Finding the pressure that gives AlAgO2 (R3m) a chosen minimum direct gap

Using RPBE+D3+SOC in VASP, we look for the pressure that brings the minimum direct gap of AlAgO2 (R3m) to 1.65 eV, within 0.01 eV. Before these calculations, we relax the crystal structures with PBE. Here the calculation accepts only a few settings, namely 0, 1.5, 3 and 4.5 GPa.

A first calculation at 0 GPa gives 1.60 eV. Our first choice is the setting at one end of the range, and the result is too low. Only one side is left to search. We continue with 3 GPa, which gives 1.69 eV. A straight line through the last two runs reaches the target at about 1.7 GPa. The nearest available setting is 1.5 GPa, which gives 1.65 eV. This is within the tolerance, so the search stops here.